### Finding the strain along [001] under uniaxial stress that gives Al2CoCu (P4/mmm) the wanted Fermi velocity

We look for the strain along [001] under uniaxial stress that gives Al2CoCu (P4/mmm) a Fermi velocity of 5.549 ×10⁵ m/s, within 0.030 ×10⁵ m/s, using PBE calculations in GPAW 26.7.0. The settings that can be run are -3, -1.5, 0, +1.5 and +3 %, and nothing in between.

The search begins at -3 %, which gives 6.015 ×10⁵ m/s.

Since the starting setting was an extreme one and its result came out too high, the search can only move in one direction. Trying -1.5 % gives 5.865 ×10⁵ m/s.

The last two runs, joined by a straight line, point to about +1.7 %. At +1.5 %, the nearest setting available, the result is 5.561 ×10⁵ m/s.

Since this is within the tolerance, no further runs are needed. In total the search took three runs.